### Finding the pressure that gives NaLaSn2O6 (Fm-3m) its wanted density

At which pressure does the density of NaLaSn2O6 (Fm-3m) reach 6.288 g/cm³, within 0.020 g/cm³? Calculations with SevenNet-l3i5 in SevenNet answer this. Only the settings 0, 2.5, 5 and 10 GPa are available for a run, and the search stays within them.

A first run at 0 GPa returns 6.090 g/cm³. The current result is too low. Since pressure raises the density, the next run moves to 5 GPa, which gives 6.279 g/cm³. This lies within the tolerance, so the search stops after two runs.